**Work function screening of sheets that contain chlorine**

Among 8 sheets that contain chlorine, we look for one whose work function equals 5.52 eV within 0.03 eV. SIESTA 5.4.2 calculates the work function at the PBE level for one candidate at a time.

For each candidate, the mean nearest-neighbour distance is known from earlier calculations and appears in the following table.

| candidate | mean nearest-neighbour distance (Å) |
|---|---|
| FeClO | 2.122 |
| VCrCl6 | 2.367 |
| MnFeCl4 | 2.510 |
| FeCl2 | 2.479 |
| FeBrCl | 2.530 |
| CoPd5Cl2 | 2.629 |
| VCl3 | 2.390 |
| FeCuCl4 | 2.431 |

The choice draws on earlier results for sheets that contain chlorine: where the mean nearest-neighbour distance is larger, the work function is mostly smaller.

First, VCl3 yields 5.75 eV. Above target. Next comes MnFeCl4, with a larger mean nearest-neighbour distance (2.510 Å), and the result is 5.54 eV. This crystal meets the target of 5.52 eV, so the search ends after two runs.